At which isotropic strain does the band gap of GaN (zinc blende) reach 2.28 eV, within 0.03 eV? We answer this with r2SCAN calculations in the unnamed code. Keep in mind that runs can be done at -3, -1.5, -0.5 and 0 % and nowhere in between.

A first run at 0 % gives 2.17 eV. The first result, taken at an end of the range, was too low. That leaves settings on one side only, so we go on with -1.5 %, which yields 2.47 eV.

A linear estimate from the last two runs points to about -0.55 %, so we run at -0.5 %, the closest setting, and get 2.27 eV. The result is within the tolerance, so no more runs are needed. The search took three runs.

All runs described so far are collected in the following table in the order of calculation.

\begin{tabular}{lr}
\hline
strain (\%) & band gap (eV) \\
\hline
0 & 2.17 \\
-1.5 & 2.47 \\
-0.5 & 2.27 \\
\hline
\end{tabular}